## Matching a wanted maximum zone-centre phonon frequency without LO shift among crystals of space group R3m

Which of 10 crystals of space group R3m has a maximum zone-centre phonon frequency without LO shift of 564.40 cm⁻¹, to within 20.00 cm⁻¹? We calculate the maximum zone-centre phonon frequency without LO shift with MACE-MPA-0 in MACE, one candidate at a time. For each candidate, the table lists the mean nearest-neighbour distance from earlier calculations.

```
candidate  mean nearest-neighbour distance (Å)
PbTiO3                                  1.9933
Hg2SbCl                                 2.7973
Ge2TeSe                                 2.7671
AlCoCu2                                 2.5058
Sc2Hf3C4O                               2.2586
TiSbO3                                  2.0166
Zn2TeSe                                 2.5397
Mg5Zn3Se8                               2.7201
Mn3Ni2Pd2                               2.5685
ZrC                                     2.1736
```

To choose the next candidate, we use a trend seen in earlier results for crystals of space group R3m: where the mean nearest-neighbour distance is larger, the maximum zone-centre phonon frequency without LO shift is mostly lower.

We begin with Ge2TeSe, for which the calculation gives 174.29 cm⁻¹.

Too low, then, and so the next candidate should have a smaller mean nearest-neighbour distance. We take ZrC (2.1736 Å) and find 518.75 cm⁻¹.

The last two results, joined by a straight line, reach the target at a mean nearest-neighbour distance of roughly 2.0949 Å. TiSbO3, with 2.0166 Å, is the nearest candidate left, and its result is 439.07 cm⁻¹.

For TiSbO3, the result went the wrong way despite the rule of thumb. Clearly the mean nearest-neighbour distance does not decide everything, and the search goes on. Since we are below the target, we choose a crystal with a smaller mean nearest-neighbour distance. PbTiO3, at 1.9933 Å, gives 571.39 cm⁻¹.

That is close enough to the target of 564.40 cm⁻¹, so this crystal is our answer.